### Which of the films with (0001) faces has the electron affinity we need

I went looking among 14 films with (0001) faces for one with an electron affinity of 3.989 eV (tolerance 0.200 eV), running GPAW with r2SCAN on one candidate after another.

I already had the band gap of every candidate from previous calculations, listed below.

```
candidate	crystal structure	film	band gap (eV)
Na3Sb(0001)	P6_3/mmc	4.8 Å	0.986
Te(0001)	P3_121	6.0 Å	0.326
In2O3(0001)	R-3c	12.1 Å	1.802
Si2Ge2Cl(0001)	–	13 Å, H-capped, Cl at the surface	0.736
MgSiO3(0001)	R-3	9.1 Å	4.551
SiSn(0001)	P-6m2	20.9 Å, H-capped	0.478
Ge(0001)	P6_3/mmc	6.6 Å, H-capped	0.832
Sn3N4(0001)	P6_3/m	5.2 Å	0.180
GaP(0001)	R-3m	6.4 Å	2.219
HfC(0001)	P6_3/mmc	11.6 Å	0.521
Si2Ge2Br(0001)	–	13 Å, H-capped, Br at the surface	0.675
Sr3CrN3(0001)	P6_3/m	5.2 Å	0.496
BeF2(0001)	P3_121	10.6 Å	7.847
Si2Ge2F(0001)	–	13 Å, H-capped, F at the surface	0.765
```

For films with (0001) faces, previous results suggest that a larger band gap tends to mean a smaller electron affinity, and I picked candidates accordingly.

For Si2Ge2F(0001), my first calculation, I got 6.653 eV.

Too high. Next I took MgSiO3(0001), whose band gap is larger (4.551 eV), and got 0.651 eV.

Following a straight line through the last two results, the target lies at a band gap of about 2.445 eV. The nearest crystal left is GaP(0001) (2.219 eV), and its result was 2.826 eV.

From a linear estimate based on the last two results, the target should be near a band gap of 0.972 eV. The closest remaining candidate is Na3Sb(0001), at 0.986 eV, which gave 1.812 eV.

With Na3Sb(0001) I ended up further from the target, which the rule of thumb didn't predict. Other factors besides band gap must matter. I kept going. As the last result was too low, the search moved to a smaller band gap and took Ge(0001) (0.832 eV), giving 3.789 eV.

That makes this the crystal I was after, matching 3.989 eV closely enough.